Going through crystals of three elements to match a maximum zone-centre phonon frequency without LO shift

The goal is to find, among 11 crystals of three elements, one with a maximum zone-centre phonon frequency without LO shift of 585.34 cm⁻¹ to within 10.00 cm⁻¹. We compute the maximum zone-centre phonon frequency without LO shift candidate by candidate, using PET-OMat-S in UPET.

Earlier calculations have the mean nearest-neighbour distance for all the candidates, listed below.

```
candidate     structure  mean nearest-neighbour distance (Å)
Fe5GeB2          I4/mcm                                2.114
Ti2NbRu3         P4/mmm                                2.673
Nb4Cr2C3          P-3m1                                2.113
Mn2Co3Ni2          I4mm                                2.468
MgCdTe2           P-4m2                                2.833
RuWSi      half-Heusler                                2.523
FeNi3Pt4           P4mm                                2.587
Nb2Co3Ru3         P-4m2                                2.651
ThCu2Ge2         I4/mmm                                2.602
Ta3Nb2Ru5          P2/m                                2.669
FeNi2Pt2           Imm2                                2.496
```

We can lean on earlier results here. For crystals of three elements, a larger mean nearest-neighbour distance mostly comes with a lower maximum zone-centre phonon frequency without LO shift. Starting with Ti2NbRu3, we get a maximum zone-centre phonon frequency without LO shift of 325.87 cm⁻¹. This undershoots. The search turns to Nb4Cr2C3, whose mean nearest-neighbour distance is smaller at 2.113 Å. The result is 637.95 cm⁻¹. The value is too high. A crystal with a larger mean nearest-neighbour distance is taken next, Mn2Co3Ni2 (2.468 Å), and gives 268.80 cm⁻¹. A linear estimate from the last two results suggests a mean nearest-neighbour distance of roughly 2.164 Å. The nearest remaining candidate is Fe5GeB2, with 2.114 Å, and it gives 589.80 cm⁻¹. So this is the crystal we were looking for.